The aim of this search is to find the strain along [0001] under uniaxial stress at which the band gap of WS2 (R3m) reaches 0.825 eV, within 0.010 eV. Each run is an LDA calculation in the unnamed code. The set of settings for which runs can be carried out is fixed to -1, 0, +1 and +2 %.

The starting point is +1 %, and the result there is 0.911 eV. The result lies above the target. With only one run, the direction is not yet known, so the next run is placed at −1 %. It gives 0.804 eV.

With the target between the values found at −1 % and +1 %, the search continues at 0 %, in between. The result is 0.857 eV. The target of 0.825 eV lies between the results for −1 % and 0 %, which are neighbouring settings, but neither result is within the tolerance. The closest is −1 %, with 0.804 eV. A straight line between the two results reaches the target at about −0.6 %.